# Finding the biaxial strain in the (001) plane that gives Pd4Si3Ge (Pm) the mean nearest-neighbour distance we want

We run Quantum ESPRESSO 7.5 with PBEsol on Pd4Si3Ge (Pm) and change the biaxial strain in the (001) plane until the mean nearest-neighbour distance lands on 2.4514 Å, within 0.0009 Å. The runs are limited to 0, +1.2, +2.4 and +3.6 %, and nothing in between.

We start at 0 % and get 2.4449 Å.

Right now we are too low. Here the physics helps: stretching a crystal usually moves its atoms apart. That points us to +1.2 %, which gives 2.4515 Å. We now hit 2.4514 Å within the tolerance, which finishes the search after two runs.